The question is which pressure brings the lattice parameter a of WSiSn2O8 (R3m) to 5.8295 Å, with a tolerance of 0.0040 Å. It is answered with PBEsol calculations in VASP. Only the following settings can be computed: 0, 0.5, 1 and 2 GPa.

A first run at 0 GPa yields 5.8473 Å.

The last result is too high. Given that pressure usually shortens the lattice parameters, the search moves to 1 GPa. This setting yields 5.8094 Å.

The last two runs define a straight line that meets the target at about 0.47 GPa. Running at the nearest available setting, 0.5 GPa, gives 5.8277 Å.

The value falls inside the tolerance, which ends the search.